Using UPET with PET-OMAD-S, we search for the share of Cd replaced by Zn at which the Young's modulus of CdTe (zinc blende) equals 43 GPa within 1 GPa. The runs are restricted to 0, 25, 50, 75 and 100 %, and no other settings can be used.

At 0 %, the first calculation gives 37 GPa.

At the extreme setting the value is too low. With no setting further out to try, the search has to continue on the opposite side, and 25 % is the next candidate. Its result is 43 GPa. That is within the tolerance, so the search finishes after two runs.